# A target effective electron mass among crystals of space group R3m

The target is an effective electron mass of 0.15 mₑ, with a tolerance of 0.02 mₑ, and the candidates are 16 crystals of space group R3m. Their effective electron mass is calculated one by one with GLLB-SC in GPAW. Before these calculations, the structures were relaxed with a different method, PBEsol.

Earlier calculations provide the minimum direct gap of each candidate, and the table below summarises them.

```
candidate	minimum direct gap (eV)
Al2O3	7.3
ZnSiCS	3.1
SrPbNF	3.2
AlInP2	2.8
LiCNO	8.2
Ge2SiN4	3.7
MgZnSeS	3.4
MgPbSeS	2.1
SiSnC2	2.9
Ge2SnN4	2.0
NaCNO	8.4
MgZnTeSe	2.9
Mg3CdSe3S	3.9
BaSrAsI	2.9
Ba2HF3	8.4
KCNO	9.0
```

The choice was guided by a trend seen in earlier results for crystals of space group R3m, namely that a larger minimum direct gap mostly comes with a larger effective electron mass.

The first candidate is Mg3CdSe3S, and its effective electron mass comes out as 0.23 mₑ.

The value exceeds the target, and the search therefore moves to a smaller minimum direct gap. For SrPbNF, with a minimum direct gap of 3.2 eV, the result is 0.34 mₑ.

Against the rule of thumb, SrPbNF lies further from the target than the previous candidate. Evidently the minimum direct gap is not all that counts, and further candidates are considered. Since the result lies above the target, the next candidate should have a smaller minimum direct gap. This is MgPbSeS, with 2.1 eV, and its calculation gives 0.31 mₑ.

With the result too high, Ge2SnN4 is chosen next for its smaller minimum direct gap of 2.0 eV. It gives 0.16 mₑ.

The result agrees with the target of 0.15 mₑ within the tolerance, and the search among the crystals ends here.